Picking out one of the crystals that contain manganese by its mean nearest-neighbour distance

Suppose we want a crystal with a mean nearest-neighbour distance of 1.9412 Å, give or take 0.0300 Å, among 14 crystals that contain manganese. We calculate the mean nearest-neighbour distance of the candidates one by one with PBEsol, using VASP 6.6.1. For each candidate we already know the mean atomic mass, as the following table shows.

```
candidate,structure,mean atomic mass (u)
MnFeSn4,I422,97.60
MnCdB4H16,Cmm2,10.31
MnCr2Ni2Pt3,Cmmm,107.69
MnCo2Si,Heusler,50.22
Na2LiMnF6,Fm-3m,22.18
MnAlFeCo,F-43m,49.17
MnFe2CoNi2Pd2,Pmmm,69.47
Y3MnB7,Cmcm,36.12
MnGa2GeO6,P-6m2,36.30
VMn3Cu2O8,R-3m,33.63
Nd2MnO4,I4/mmm,58.20
MnCo6Pt,Fm-3m,75.45
Mn6AlSnC2,P4/mmm,49.93
MnFeNi5Pt,Amm2,74.92
```

For crystals that contain manganese, earlier results show that the mean atomic mass and the mean nearest-neighbour distance mostly rise together, so that a higher mean atomic mass goes with a larger mean nearest-neighbour distance. We used this trend to pick the next candidate.

The calculation for MnAlFeCo, the first candidate, gives 2.4303 Å. The result is above the target. Following the rule of thumb, we turn to a lower mean atomic mass and try MnCdB4H16 (10.31 u), which gives 1.3037 Å. From a linear estimate based on the last two results, a mean atomic mass of about 32.30 u should reach the target. The best match left is VMn3Cu2O8, at 33.63 u, which gives 1.9424 Å. With this result the crystal meets the requirement, and the search stops.